**Worked solution: matching the minimum optical phonon frequency of ZnCdO2 (P3m1) by choice of biaxial strain in the (0001) plane**

The task is to find the biaxial strain in the (0001) plane that brings the minimum optical phonon frequency of ZnCdO2 (P3m1) to 70.33 cm⁻¹ within 0.70 cm⁻¹. I use PET-OMAD-S in UPET 0.3.1 for each run. The settings available to me are -2.4, -1.2, 0, +1.2 and +2.4 %, and nothing in between.

Starting at 0 %, I get 65.00 cm⁻¹. This is too low, and one run does not tell me which way to go, so I try +1.2 %. It gives 67.35 cm⁻¹. I draw a straight line through the last two results. It meets the target near +2.7 %, so I run at +2.4 %, the closest setting, and get 70.38 cm⁻¹. At +2.4 % I obtain 70.38 cm⁻¹, which is close enough to 70.33 cm⁻¹. The search took three runs.

I collect all of these runs in the following table, in the order in which I made them.

| strain (%) | min. optical phonon at Γ (cm⁻¹) |
|---|---|
| 0 | 65.00 |
| 1.2 | 67.35 |
| 2.4 | 70.38 |